My aim was to find the share of Cl replaced by Br for which the electronic permittivity of AgCl (rock salt) comes to 5.711 with an accuracy of 0.050. I did this with PBE in the unnamed plane-wave code. Runs were possible only at 0, 25, 50, 75 and 100 %, so I had to choose from these values.

I started at 50 % and got 5.439.

The first result was too low. To see which direction would bring it up, I also calculated at 25 % and got 5.207.

Using the last two runs for a linear estimate, I expected the target at roughly 79 %. At 75 %, the closest setting I had, the result was 5.679.

Since this lies within the tolerance, I took it as the final result and stopped.